The question is which of 14 crystals that contain tungsten has a maximum zone-centre phonon frequency without LO shift of 218 cm⁻¹, within 20 cm⁻¹. It is answered by calculating the maximum zone-centre phonon frequency without LO shift of the candidates one by one, with LDA in VASP.

The table below gives the mean nearest-neighbour distance for each candidate, as obtained in earlier calculations.

| candidate | structure | mean nearest-neighbour distance (Å) |
|---|---|---|
| HfWO4 | I-4m2 | 1.9998 |
| TiZn6W | P4/mmm | 2.6685 |
| Al5AgWMo | P4/mmm | 2.6966 |
| W3MoO12 | I4mm | 1.8232 |
| TiWO4 | I-4m2 | 1.9413 |
| SrWSeO2 | P4/mmm | 2.2702 |
| AlNi2W | Heusler | 2.5124 |
| TiNiWMo | F-43m | 2.6263 |
| WO2 | rutile | 1.9575 |
| WSi2 | I4/mmm | 2.5849 |
| TaW2 | I4/mmm | 2.7271 |
| NbNiWMo | F-43m | 2.6670 |
| TaV2W3 | Cmmm | 2.6064 |
| VW | Cmmm | 2.5995 |

From earlier results it is known that, for crystals that contain tungsten, the maximum zone-centre phonon frequency without LO shift is mostly lower when the mean nearest-neighbour distance is larger. This rule, which is limited to crystals that contain tungsten, is followed here.

To begin with, the maximum zone-centre phonon frequency without LO shift of AlNi2W is calculated. It is 316 cm⁻¹. This result is too high, so a crystal with a larger mean nearest-neighbour distance is chosen next: TiNiWMo, whose mean nearest-neighbour distance is 2.6263 Å. It gives 258 cm⁻¹. If a straight line is drawn through the last two results, the target is expected at a mean nearest-neighbour distance of about 2.7049 Å. The closest candidate left is Al5AgWMo (2.6966 Å), for which 361 cm⁻¹ is obtained. The result for Al5AgWMo has moved away from the target, against the rule of thumb. So mean nearest-neighbour distance is not all that counts, and the search is continued. A larger mean nearest-neighbour distance should bring the value down, so TaW2 is chosen, with 2.7271 Å. Its result is 212 cm⁻¹. The target, 218 cm⁻¹, is met within the tolerance, so the search ends with this crystal after four runs.